## Locating the biaxial strain in the (001) plane at which TiCd (P4/nmm) reached the desired volume per atom

For TiCd (P4/nmm), the aim was to find the biaxial strain in the (001) plane at which the volume per atom came to 19.24 Å³, to within 0.03 Å³. This was done by calculations with r2SCAN, using the unnamed code. Calculations could be performed at 0, +1, +2 and +3 %, and at these settings alone.

A first run was made at 0 %. It gave 18.72 Å³.

So far the result had been too low. It is known that stretching a crystal usually gives it more volume. The search therefore moved to +1 %, and this gave 18.93 Å³.

The change had been in the right direction but too small. A run further on, at +3 %, gave 19.23 Å³.

Since the value was within the tolerance, the search concluded, having required three runs in all.